We have been determining, by calculation with PBEsol in GPAW, which thickness of a film with (001) faces gives CaF2 (Pnma) a band gap of 7.47 eV to within 0.05 eV. The calculations could only be carried out at 3.5, 7, 10.4 and 13.9 Å, so the answer has to be read from these settings.

The search opened with a run at 10.4 Å, which gave 6.61 eV. Since the value was below the target and one run alone gave no indication of direction, we tried 13.9 Å next and obtained 6.56 eV.

That step was in the wrong direction, and turning to the other side at 7 Å gave 6.84 eV. The direction was right but the step was too small, so the following run went further, to 3.5 Å, where we found 7.49 eV. Since this is within the tolerance, the search was complete.